Among 13 crystals that contain mercury, we seek a maximum zone-centre phonon frequency without LO shift of 155.7 cm⁻¹, within 6.0 cm⁻¹. Each trial is one PET-OMAD-S calculation in UPET.

The candidates, with their known mean atomic mass:

| candidate | structure | mean atomic mass (u) |
|---|---|---|
| Hg4TeSe2S | Cm | 140.00 |
| Mg2Hg2Te2SeS | Pmm2 | 102.00 |
| Mg2HgTe2Se | I-4m2 | 97.23 |
| Hg3Te2Se | P3m1 | 155.99 |
| Mg2HgPt | P6_3/mmc | 111.07 |
| Cd4HgRh2Si | R3m | 110.52 |
| Hg2Pb6Se5S3 | Pm | 133.46 |
| Hg3SeS2 | Imm2 | 124.14 |
| Cd4HgS5 | P6_3mc | 81.05 |
| BaHg2AsP | P4mm | 128.88 |
| ZnCdHgTe3 | Cm | 126.86 |
| Hg5Se4S | R3m | 135.09 |
| Cd3Hg3SeS5 | P3m1 | 98.19 |

Earlier results for crystals that contain mercury show mean atomic mass and maximum zone-centre phonon frequency without LO shift mostly moving in opposite directions: a higher mean atomic mass, a lower maximum zone-centre phonon frequency without LO shift. The next candidate is chosen accordingly. Candidate 1 is BaHg2AsP, which gives 245.2 cm⁻¹. Too high, so the next pick has a higher mean atomic mass: Hg3Te2Se, 155.99 u, giving 158.4 cm⁻¹. The search ends here: this crystal is the one sought, after two runs.